## Searching crystals that contain aluminium for a crystal with a given mean nearest-neighbour distance

The task is to find which of 12 crystals that contain aluminium has a mean nearest-neighbour distance of 2.24 Å, within 0.03 Å. The mean nearest-neighbour distance is calculated for one candidate at a time with PET-OMat-S in UPET 0.3.1. The known mean atomic mass of the candidates is as follows.

```
candidate   structure  mean atomic mass (u)
AlCo4Mo         F-43m                  59.8
TiAl8Pt3         C222                  70.7
AlPd7           Fm-3m                  96.5
YAl2GaN4         P2/m                  33.6
MnAlPd2        I4/mmm                  73.7
AlCd             R-3m                  69.7
Al2Ru          I4/mmm                  51.7
YAlB2N4            Pm                  24.2
Sc3AlInN5        C2/c                  34.7
HfAl3          I4/mmm                  64.9
AlIn3Sb4         Pmm2                 107.3
Al2GaNi2Pt       Cmmm                  72.7
```

Among crystals that contain aluminium, a higher mean atomic mass mostly goes with a larger mean nearest-neighbour distance, according to earlier results. This guides the choice of candidates.

For HfAl3, the first candidate, the result is 2.83 Å. Since the value is above the target, a crystal with a lower mean atomic mass is chosen next. This is YAlB2N4, at 24.2 u, and it gives 1.63 Å. Drawing a straight line through the last two results places the target near a mean atomic mass of 44.9 u. Next is Al2Ru (51.7 u), which gives 2.61 Å. From the last two results, a linear estimate puts the target at about 41.3 u in mean atomic mass. Among those left, Sc3AlInN5 is nearest at 34.7 u, and its result is 2.18 Å. The search ends without a match. Based on the results so far and the rule that guided the search, the wanted crystal should have a mean atomic mass between 34.7 u and 51.7 u, but none of the untried candidates falls in this range. The closest result came from Sc3AlInN5, with 2.18 Å.